The aim was to find which of 12 crystals that contain nitrogen had a mean nearest-neighbour distance of 2.512 Å, within 0.010 Å. The mean nearest-neighbour distance was calculated for one candidate at a time with PBEsol in SIESTA.

For all candidates the mean atomic mass was known in advance:

```
candidate     structure  mean atomic mass (u)
Ti3Mo2N5         I4/mmm                 40.55
Ta2Nb2CN2         I-4m2                 83.96
AlGa3Sb2N2           Cm                 63.46
Sc3GaN4            Cmmm                 32.58
In4Sb3N              Cm                104.82
GaAlN2            P-4m2                 31.18
AlBN2               R3m                 16.45
ScAlN2            P-3m1                 24.99
NbN         zinc blende                 53.46
AlGaIn2N4            Pm                 47.80
VN            rock salt                 32.47
ZrHf5C5N             Cm                 88.14
```

The candidates were ordered using earlier results for crystals that contain nitrogen: in those, a higher mean atomic mass mostly meant a larger mean nearest-neighbour distance.

1. The calculation for NbN, taken first, gave 2.049 Å.
2. This was too low, so a crystal with a higher mean atomic mass came next: In4Sb3N, whose mean atomic mass was 104.82 u. It gave 2.507 Å.

This was the crystal that was sought, and the search stopped after two runs.